At which strain along [111] under uniaxial stress does Mg2Si (antifluorite) have a transverse strain of 0.14 %? Tolerance 0.03 %. Runs use PBE in SIESTA. We can compute at -1.6, -0.8, +0.8 and +1.6 % and at no other settings.

First run at +0.8 %: -0.13 %.

So far the value is too low. We know that a crystal that is stretched in one direction usually shrinks across it. That points to -0.8 %, which gives 0.14 %. The result is within the tolerance. The search is finished after two runs.